### Finding a crystal with a given minimum optical phonon frequency among crystals of space group R3m

We had 10 crystals of space group R3m and wanted one with a minimum optical phonon frequency of 37.51 cm⁻¹, give or take 4.00 cm⁻¹. Each candidate took its own PET-OMat-S calculation in UPET, one after the other.

Here is the bulk modulus for each candidate, as known from earlier calculations.

```json
[
  {"candidate": "ZnCd4Te3S2", "bulk modulus (GPa)": 41.4},
  {"candidate": "MgCd4SeS4", "bulk modulus (GPa)": 51.4},
  {"candidate": "CoNiMoSi3", "bulk modulus (GPa)": 169.9},
  {"candidate": "TiNbAl3Ni3", "bulk modulus (GPa)": 139.4},
  {"candidate": "Mn2CoCuSb2", "bulk modulus (GPa)": 93.6},
  {"candidate": "CuAgBr2", "bulk modulus (GPa)": 33.8},
  {"candidate": "AlGa4Sb2As3", "bulk modulus (GPa)": 51.8},
  {"candidate": "Hf3V2CN4", "bulk modulus (GPa)": 235.6},
  {"candidate": "GdB3C3", "bulk modulus (GPa)": 141.7},
  {"candidate": "Pb4TeSe2S", "bulk modulus (GPa)": 42.8}
]
```

For crystals of space group R3m, earlier results suggested that when the bulk modulus was higher, the minimum optical phonon frequency was mostly higher too. That steered the choice.

The first candidate was ZnCd4Te3S2, and its minimum optical phonon frequency came out as 21.89 cm⁻¹.

The value was too low. Next came AlGa4Sb2As3, a crystal with a higher bulk modulus (51.8 GPa), and it gave 35.62 cm⁻¹.

That matched 37.51 cm⁻¹, which made this the crystal we had been after.